In this section I look for the pressure that brings the band gap of GaN (wurtzite) to 2.270 eV, within 0.020 eV, with calculations done in VASP 6.6.1 at the PBEsol level. Only the settings 0, 4, 8 and 12 GPa were available for the runs.

The first run, at 0 GPa, gives 1.901 eV. A value below the target was obtained in the first run, which used a setting at one end of the range. The search is therefore continued on the one remaining side, with 4 GPa. The result is 2.035 eV. The last two runs give a straight line that meets the target at roughly 11.0 GPa, and the run at the closest available setting, 12 GPa, gives 2.272 eV. This value is sufficiently close to the target, and so no further runs were needed.